Choosing the thickness of a film with (0001) faces for a desired density of states near the Fermi level in Ru (hcp)

The aim of this search is to find the thickness of a film with (0001) faces at which the density of states near the Fermi level of Ru (hcp) reaches 1.18 states/eV per atom, within 0.02 states/eV per atom. The question is answered with PBEsol calculations in CP2K. It should be kept in mind that the runs are restricted to the settings 4.3, 8.6, 12.9 and 17.2 Å.

The initial run is made at 17.2 Å and gives 0.95 states/eV per atom.

With the first run at an extreme setting and its value too low, all remaining choices lay on one side. Of these, 8.6 Å was taken next. Its result was 1.18 states/eV per atom.

This result lies close enough to the target, so no further runs are needed.